**Setting the density of BaO2 (I4/mmm) by strain along [110] under uniaxial stress**

At which strain along [110] under uniaxial stress does the density of BaO2 (I4/mmm) reach 5.734 g/cm³, within 0.005 g/cm³? Calculations with PBEsol in Quantum ESPRESSO 7.5 are used to find out. The available settings are limited to -1.5, -0.75, 0, +0.75 and +1.5 %.

First up is +1.5 %, giving 5.707 g/cm³. So far the result is too low, and stretching a crystal usually lowers its density. That points to 0 %, and the run there gives 5.754 g/cm³. Using a straight line through the two latest runs, the estimate is about +0.64 %. The nearest setting available is +0.75 %. Result: 5.731 g/cm³. That falls within tolerance, which finishes the search in three runs.